# Search over share of Re replaced by Os for a wanted density of Re (hcp)

Calculations with PET-OMAD-S in UPET determine the share of Re replaced by Os that brings the density of Re (hcp) to 22.1 g/cm³ within 0.1 g/cm³. Calculations can be run at 0, 12.5, 50, 87.5 and 100 % and at no other settings.

First run at 87.5 % gives 22.6 g/cm³. Too high, direction unknown from one run. Second run at 100 % gives 22.8 g/cm³. The last two runs, joined by a straight line, put the target near 56 %. At 50 %, the closest setting available: 22.0 g/cm³. The search is complete after three runs, as this result lies within tolerance.